## Finding a crystal with a chosen effective electron mass among crystals that contain scandium

This search covers 12 crystals that contain scandium. The target is an effective electron mass of 0.597 mₑ, within 0.010 mₑ, calculated with PBE in VASP for one candidate at a time. The structures used were those relaxed previously with PBEsol, a separate method. Earlier calculations give the band gap of each candidate, listed below.

\begin{tabular}{lrr}
\hline
candidate & structure & band gap (eV) \\
\hline
Li2ScInO4 & I-4m2 & 3.064 \\
Sc3Al2InN6 & C2/m & 0.834 \\
Sc2InN3 & P-3m1 & 1.020 \\
YSc3Al2N6 & C2/m & 0.471 \\
Sc2InBN4 & R-3m & 1.237 \\
Sc4InN5 & C2/m & 0.730 \\
YScO3 & P3m1 & 3.693 \\
Sc5InN6 & C2/m & 0.634 \\
YSc2AlN4 & P1 & 0.405 \\
Y2Sc3InN6 & Cm & 0.676 \\
YSc2In2N5 & R-3m & 1.331 \\
Sc2GaN3 & I4/mmm & 0.398 \\
\hline
\end{tabular}

Within crystals that contain scandium, earlier data show that crystals with a larger band gap mostly also have a larger effective electron mass. This is used to direct the search.

1. The calculation for Y2Sc3InN6, the first candidate, gives an effective electron mass of 0.345 mₑ.
2. The value lies below the target. The next candidate has a larger band gap: YSc2In2N5, at 1.331 eV, which gives 0.591 mₑ.

This matches the target of 0.597 mₑ within the tolerance, so the search is complete.